The question is which biaxial strain in the (0001) plane brings the density of NiH2O2 (P-3m1) to 4.082 g/cm³, within 0.005 g/cm³. It is answered with rev-vdW-DF2 in VASP 6.6.1. Values are available at -0.75, 0, +0.75 and +1.5 %. Other settings have no entries.

Run 1 is at +0.75 %. The result is 4.014 g/cm³. So far the result is too low. We know that stretching a crystal usually lowers its density. This points to 0 %, which gives 4.049 g/cm³.

A straight line through the last two runs reaches the target at about −0.71 %. The nearest available setting is −0.75 %. It gives 4.083 g/cm³. This matches the target of 4.082 g/cm³ within the tolerance. The search stops after three runs.